We searched for the pressure that brought the volume per atom of YTaO4 (P-4m2) to 10.879 Å³, within 0.030 Å³, using PBEsol calculations in GPAW 26.7.0. Only the settings 0, 3, 6 and 12 GPa were accessible to the calculations.

At 0 GPa, the first calculation gave 11.204 Å³. Because pressure lowers the volume per atom, a value that was too high pointed towards 6 GPa. The run at 6 GPa gave 10.877 Å³. This was close enough to the target, and we stopped the search at that point.